## Crystals of three elements with a given minimum direct gap

Which of 14 crystals of three elements has a minimum direct gap of 7.05 eV, within 0.20 eV? The minimum direct gap is calculated for one candidate at a time with HSE06@PBE in GPAW. All structures are those obtained by prior relaxation with r2SCAN.

Each candidate's mean atomic mass, known in advance, is given below.

```json
[
  {"candidate": "CaCO3 (Ama2)", "mean atomic mass (u)": 20},
  {"candidate": "BaGe2O5 (P-1)", "mean atomic mass (u)": 45},
  {"candidate": "Ga2InP3 (Cmc2_1)", "mean atomic mass (u)": 58},
  {"candidate": "CaZnO2 (I4_1/amd)", "mean atomic mass (u)": 34},
  {"candidate": "Tl2TeI6 (Fm-3m)", "mean atomic mass (u)": 144},
  {"candidate": "SrZnF4 (Cmc2_1)", "mean atomic mass (u)": 38},
  {"candidate": "YTaS4 (C2/c)", "mean atomic mass (u)": 66},
  {"candidate": "GeSn2N4 (P2_1/m)", "mean atomic mass (u)": 52},
  {"candidate": "Al2InSb3 (P3m1)", "mean atomic mass (u)": 89},
  {"candidate": "Al2HgS4 (I-4)", "mean atomic mass (u)": 55},
  {"candidate": "NaBiS2 (R-3m)", "mean atomic mass (u)": 74},
  {"candidate": "WMoO6 (P4/nmm)", "mean atomic mass (u)": 47},
  {"candidate": "In2TeO (Ima2)", "mean atomic mass (u)": 93},
  {"candidate": "Ba2Ta2O7 (Imma)", "mean atomic mass (u)": 68}
]
```

Candidates are selected according to a trend among crystals of three elements: earlier results show that a higher mean atomic mass mostly goes with a smaller minimum direct gap. For BaGe2O5, the first candidate, the minimum direct gap comes out as 4.03 eV. Since the value is too low, CaCO3 follows, with its lower mean atomic mass of 20 u. The result is 7.14 eV. This meets the target of 7.05 eV within the tolerance, so the crystal is the one looked for.